At which biaxial strain in the (0001) plane does the band gap of Ba2SO (R-3m) come to 2.33 eV, within 0.01 eV? This is determined from rSCAN calculations carried out in GPAW. The calculations were performed on structures relaxed beforehand with PBEsol. Calculations can be carried out only at -1, 0, +1 and +2 %.

The search begins at 0 %, where the value is 2.27 eV. The first result lies below the target, but the direction in which to proceed cannot be inferred from one run. At -1 %, the value is 2.21 eV. The straight line through the two most recent results meets the target at roughly +1.0 %. At +1 %, the nearest setting that can be used, the calculation gives 2.33 eV. This value meets the target of 2.33 eV within the tolerance, and no further run is needed.